This entry looks for the pressure at which LuPO4 (I4_1/amd) has a maximum zone-centre phonon frequency without LO shift of 1038.6 cm⁻¹, within 4.0 cm⁻¹. The runs use PET-OMAD-S in UPET. No setting other than 0, 3, 6 and 12 GPa is open for a run.

The first calculation is done at 0 GPa. It gives 1015.0 cm⁻¹. The search began at the end of the range. That first value was too low. So the remaining settings all lie on one side. Next comes 6 GPa, which gives 1059.8 cm⁻¹. A linear estimate from the last two runs puts the target near 3.2 GPa. The run is made at 3 GPa, the closest available setting. The result is 1041.0 cm⁻¹. This lies close enough to the target of 1038.6 cm⁻¹. The search stops after three runs.